This section determines the pressure at which AlCuO2 (R-3m) has a volume per atom of 9.53 Å³, within 0.04 Å³, using PBEsol in VASP 6.6.1. For this search, the permitted settings are 0, 4, 8, 12 and 16 GPa and no others.

With the first setting, 0 GPa, the value is 9.93 Å³.

It is known that pressure lowers the volume per atom. As the current value is too high, the next setting is 8 GPa, and it gives 9.52 Å³.

This lies within the tolerance, and the search ends here.

For exactly 9.53 Å³, interpolation between the runs suggests a setting of about 7.80 GPa.